We look for the biaxial strain in the (001) plane at which TiTa2Al9 (Fmmm) has a density of 5.774 g/cm³, within 0.008 g/cm³, and run r2SCAN calculations in the unnamed code to find it. Only 0, +0.5, +1 and +1.5 % are available as settings for the runs.

Starting at +0.5 %, we obtain 5.721 g/cm³. The current value is too low. Physics tells us that stretching a crystal usually lowers its density. On that basis we pick 0 % next and get 5.772 g/cm³. The result falls within the tolerance, and we stop after two runs.